Finding the share of Te replaced by Se at which TaNbTe8 (P422) reaches a chosen formation energy

Our question concerns TaNbTe8 (P422): for which share of Te replaced by Se is its formation energy equal to −0.46 eV/atom, within a tolerance of 0.01 eV/atom? We answer it by calculation, using the unnamed plane-wave code with r2SCAN. The calculations can be carried out only at the following settings: 0, 37.5, 50, 87.5 and 100 %.

At 100 %, the calculated value is −0.58 eV/atom. With the first run at an end of the range and its result too low, the remaining candidates lie on one side. 50 % is run next and gives −0.45 eV/atom. The result meets the target of −0.46 eV/atom within the tolerance, and no further runs are needed.